Our task concerns Hg2SeS (P3m1). We look for the biaxial strain in the (0001) plane at which its maximum zone-centre phonon frequency without LO shift is 347.3 cm⁻¹, within 0.4 cm⁻¹. The calculations use Stillinger-Weber and run in LAMMPS 22 Jul 2025. Only the following settings can be chosen for a run: -3.6, -2.4, -1.2 and 0 %.

Let us start with −2.4 %. The result is 344.9 cm⁻¹.

This value is too low. One run does not tell us which way to go. So we make a second run at −3.6 %, which gives 347.2 cm⁻¹.

This is within the tolerance. So the search stops here.